## Finding a crystal with a set minimum direct gap among crystals that contain magnesium

Which of 15 crystals that contain magnesium has a minimum direct gap of 0.623 eV, within 0.100 eV? I calculate the minimum direct gap one candidate at a time with PBE in VASP. Before these calculations, all structures were relaxed with PBEsol.

Below, I list the known mean atomic mass of every candidate.

```
candidate           mean atomic mass (u)
MgZn2CdS4 (P3m1)                      49
MgZnO2 (P3m1)                         30
CaMgZnO3 (P3m1)                       30
MgZnTe2 (R3m)                         86
MgTiO3 (R-3)                          24
MgTaNbO6 (P-42_1m)                    44
Mg2ZnCdO4 (R-3m)                      36
MgZrO3 (Pnma)                         33
Mg2ScNbO6 (Pmm2)                      28
Mg2HfO4 (Imma)                        42
MgSiN2 (R-3m)                         20
Mg2ZrO4 (Imma)                        29
MgAl4CdO8 (F-43m)                     27
MgZnPI (P3m1)                         62
MgTe3 (P-42_1m)                      102
```

I rely on a trend from earlier results for crystals that contain magnesium: those whose mean atomic mass is higher mostly have a minimum direct gap that is smaller.

The search begins with MgSiN2, with a minimum direct gap of 5.197 eV. The result is above the target. Next is MgTe3, whose mean atomic mass is higher at 102 u. It gives 0.632 eV. This crystal fits the requirement. Search complete.